**Finding the thickness of a film with (100) faces at which In4SeS5 (C2) reaches a chosen minimum direct gap**

For In4SeS5 (C2), the question is what thickness of a film with (100) faces gives a minimum direct gap of 0.88 eV, within 0.01 eV. Runs at different settings were calculated in GPAW with PBE. No settings other than 4.9, 9.7, 14.6 and 19.5 Å can be used in the calculations.

The search starts at 14.6 Å, where the result is 0.51 eV. Because the result is too low and the direction is not yet known, a second run is made at 19.5 Å. This gives 0.45 eV.

Because the last step was in the wrong direction, 9.7 Å, on the opposite side, is tried next. It gives 0.86 eV. The result is closer but still short of the target, so the next run is at 4.9 Å, further in the same direction. It gives 0.88 eV. This is within the tolerance of the target, so the search ends here.